The question is which biaxial strain in the (100) plane brings the density of Sc2TeS2 (Immm) to 3.461 g/cm³, within 0.010 g/cm³. Calculations with r2SCAN in VASP answer it. The set of possible settings is limited to 0, +1.5, +3 and +4.5 %.

Run one is at 0 %. It gives 3.704 g/cm³. The value so far is too high. It is known that stretching a crystal usually lowers its density. This points to +1.5 %. The run there gave 3.625 g/cm³. A straight line through the last two runs reaches the target near +4.6 %. The nearest available setting is +4.5 %. It gives 3.465 g/cm³. This is within the tolerance. The search ends.